Candidates are 10 films that contain gallium. Want electron affinity at 3.379 eV, within 0.040 eV. PBEsol in GPAW, one at a time. Band gap of the candidates, from earlier calculations:

| candidate | crystal structure | film | band gap (eV) |
|---|---|---|---|
| Al2GaSb3(010) | Cm | 13.0 Å | 0.543 |
| GaCuTe2(110) | I-42d | 8.5 Å | 0.836 |
| Ga2GeS(110) | I-42d | 4.0 Å | 1.426 |
| GaAlAs2(010) | Cm | 10.1 Å | 0.689 |
| Al3Ga2InAs6(010) | Cm | 6.1 Å | 0.255 |
| AlGa2As3(11-20) | P3m1 | 10.1 Å | 0.680 |
| AlGa2In2As5(010) | Cm | 6.2 Å | 0.362 |
| LiGaS2(110) | Pna2_1 | 10.1 Å | 1.846 |
| Ga2InAs3(11-20) | P3m1 | 4.1 Å | 1.538 |
| GaAgTe2(110) | I-42d | 4.5 Å | 1.832 |

Among films that contain gallium, earlier results link a larger band gap to a smaller electron affinity in most cases. The choice follows this.

1. AlGa2As3(11-20) first. Result: 4.408 eV.
2. Too high. Next comes GaAgTe2(110), whose band gap is larger at 1.832 eV. Its result is 3.675 eV.
3. Over target, so larger band gap next. Candidate LiGaS2(110), band gap 1.846 eV. Result: 3.392 eV.

So this crystal meets the target of 3.379 eV. Search finished after three runs.